At what pressure does MgGa2O4 (spinel) have a mean nearest-neighbour distance of 1.969 Å, to within 0.001 Å? I find out with calculations in VASP 6.6.1, using PBEsol. For this question I am restricted to runs at 0, 1.5, 3 and 6 GPa.

The run at 0 GPa comes first and gives 1.981 Å. I next try 3 GPa, because the current value is too high and pressure usually brings the atoms closer together. The run gives 1.968 Å. With this value inside the tolerance, the search is complete after two runs. Interpolation between the runs puts exactly 1.969 Å at about 2.77 GPa.